# Finding the right share of As replaced by Sb for a target density of Ga2AsP (Pm)

We want to find the share of As replaced by Sb at which Ga2AsP (Pm) has a density of 4.78 g/cm³, to within 0.01 g/cm³. The calculations use PBEsol in the unnamed code. In this set of calculations, runs are possible at 0, 33.3, 66.7 and 100 % and nowhere in between.

The first run, at 33.3 %, gives 4.88 g/cm³. This lies above the target. To see which way the value moves, we run at 66.7 % as well and get 4.97 g/cm³.

The value moved away from the target, so the next run is at 0 %, in the opposite direction, giving 4.78 g/cm³. That is within the tolerance, so the search ends here after three runs.